### Which of the crystals that contain oxygen has the required band gap

Among 14 crystals that contain oxygen, which has a band gap of 4.43 eV, within 0.20 eV? We calculate the band gap for one candidate after another with HSE06+D3(BJ) in VASP 6.6.1. Structural relaxation was carried out separately, with PBE, prior to these calculations. Known values of the mean atomic mass for the candidates are as follows.

```
candidate	structure	mean atomic mass (u)
LaBO3	P2_1/m	39.54
In2O	Pn-3m	81.88
SiO2	Fd-3m	20.03
MgPbO2	P4/nmm	65.88
GeO2	Fd-3m	34.88
LaAlO3	R-3c	42.78
MgZn3O4	Cm	35.56
MgSnO2	Imma	43.75
CdHgC2O6	R-3	43.30
Cu2O	Pn-3m	47.70
SiGeN2O	Cm	28.95
K2Si2Pb2O7	P-3	50.83
Mg3ZnO4	C2/m	25.29
CsAu3O2	P-3m1	125.97
```

For crystals that contain oxygen, earlier results indicate that the band gap is mostly smaller where the mean atomic mass is higher. The choice of candidates follows this trend.

1. For MgPbO2, the first candidate, the calculation gives 2.77 eV.
2. The result falls short of the target. We therefore choose CdHgC2O6, whose mean atomic mass is lower (43.30 u), and obtain 3.13 eV.
3. The result is below target, so a lower mean atomic mass is called for. Mg3ZnO4 has 25.29 u and comes out at 4.81 eV.
4. The line through the two most recent results reaches the target near a mean atomic mass of 29.36 u. We take SiGeN2O (28.95 u) and obtain 5.01 eV.
5. Contrary to the expected trend, SiGeN2O lies further from the target. The mean atomic mass alone does not decide the outcome, and we proceed. Since the value is too high, the search moves to a higher mean atomic mass. MgZn3O4, with 35.56 u, gives 2.94 eV.
6. From the last two results, a linear estimate gives a mean atomic mass of roughly 30.80 u. Among the candidates left, GeO2 is nearest with 34.88 u. The result is 4.61 eV.

The condition is satisfied, and the search is complete after six runs.